The aim is to find the pressure at which Al3BN4 (Pm) has a lattice parameter c of 5.1517 Å, within 0.0030 Å. The lattice parameter c is calculated with PET-OMat-S+D3(BJ) in UPET 0.3.1. The available settings are limited to 0, 2, 4, 6 and 8 GPa.

At 0 GPa, the first run yields 5.1886 Å. It is known that pressure usually shortens the lattice parameters. With the value so far too high, the search moves to 2 GPa, which yields 5.1753 Å. A linear estimate from the last two runs places the target near 5.5 GPa. The closest setting that can be run is 6 GPa, and it gives 5.1500 Å. This meets the target of 5.1517 Å within the tolerance, and no further runs are needed.